## Choosing among zinc vacancies by defect formation energy

In this exercise, the defect formation energy of 9 zinc vacancies is calculated one candidate at a time, using PBE in VASP, until one comes within 0.2 eV of 1.1 eV. For each candidate the outward shift of the neighbours is known from earlier work, and the values are shown below.

| candidate | crystal structure | defect | mean outward shift of neighbours (Å) |
|---|---|---|---|
| ZnCd2Te3 | P3m1 | Zn vacancy (site 2 of 2), cell of 35 atoms | 0.0 |
| Zn4CdO5 | R3m | Zn vacancy (site 3 of 4), cell of 29 atoms | 0.3 |
| ZnSe | wurtzite | Zn vacancy, +2% biaxial strain in the (0001) plane, cell of 35 atoms | 0.0 |
| Ta4Zn5 | I4/mmm | Zn vacancy (14-fold site), cell of 26 atoms | 0.0 |
| Zn4CdS5 | R3m | Zn vacancy (site 4 of 4), cell of 29 atoms | 0.0 |
| ZnTe | I-4m2 | Zn vacancy, −1% biaxial strain in the (001) plane, cell of 31 atoms | -0.2 |
| MgZnCdO3 | P3m1 | Zn vacancy, cell of 23 atoms | 0.2 |
| Zn2SiO4 | I-42d | Zn vacancy, cell of 27 atoms | 0.1 |
| Ti2Zn | I4/mmm | Zn vacancy, cell of 26 atoms | 0.0 |

In earlier results for zinc vacancies, crystals with a larger outward shift of the neighbours have usually had a higher defect formation energy. The search makes use of this trend.

First, the Zn vacancy in Zn4CdO5 is calculated, giving a defect formation energy of 5.4 eV. The result is above the target, so we move to a crystal with a smaller outward shift of the neighbours. We choose the Zn vacancy in ZnCd2Te3 (0.0 Å), which gives 2.4 eV. Since the value is too high, we try the Zn vacancy in ZnTe, whose outward shift of the neighbours is smaller at -0.2 Å. The result is 1.1 eV. This crystal meets the requirement, so no further candidates need to be checked.